**Pressure needed to reach a target volume per atom in CuIrAs2I2 (P2_1/c)**

We look for the pressure at which the volume per atom of CuIrAs2I2 (P2_1/c) equals 21.095 Å³, allowing a tolerance of 0.100 Å³. The answer comes from calculations with PBE+D3(BJ) in GPAW. The data set covers the settings 0, 2, 4 and 8 GPa and no others.

At 4 GPa, the starting point, the result is 20.397 Å³. The value so far is too low. Since pressure lowers the volume per atom, the next setting to try is 0 GPa, which gives 21.440 Å³.

Drawing a straight line through the last two points gives about 1.3 GPa for the target. The nearest setting we can use is 2 GPa. It gives 20.859 Å³. No available setting meets the target. Of the neighbouring settings 0 GPa and 2 GPa, whose results bracket 21.095 Å³, neither is close enough, and 2 GPa comes nearest with 20.859 Å³. Linear interpolation between them puts the target at about 1.2 GPa.